The target is a minimum direct gap of 1.16 eV, within 0.20 eV. The candidates are 11 crystals that contain magnesium. Each is calculated in turn with HSE06 in the unnamed plane-wave code. The structures used here come from a relaxation with LDA.

The table below lists the known mean atomic mass of each candidate.

| candidate | structure | mean atomic mass (u) |
|---|---|---|
| MgSnO3 | R-3 | 38.2 |
| MgIn2SiO6 | I4/m | 37.8 |
| MgZn3Be2Se6 | P31m | 59.4 |
| MgMoN2 | P6_3/mmc | 37.1 |
| MgSnN2 | R3m | 42.8 |
| MgZn3Hg2Se6 | P31m | 91.3 |
| MgTiO3 | R-3 | 24.0 |
| MgSiO3 | R-3 | 20.1 |
| MgZn3Cd2Se6 | P31m | 76.6 |
| Mg2CdHg2Te3S2 | Cm | 100.9 |
| MgZn3Sn2Se6 | P31m | 77.6 |

For crystals that contain magnesium, mean atomic masses and minimum direct gaps mostly move in opposite directions in earlier results. So a higher mean atomic mass points to a smaller minimum direct gap. The choice follows this rule. The first calculation is for MgSiO3. It yields 8.54 eV. This is too high. So a crystal with a higher mean atomic mass comes next. That is Mg2CdHg2Te3S2, with a mean atomic mass of 100.9 u. It gives 1.35 eV. This matches the target of 1.16 eV. The crystal sought is found after two runs.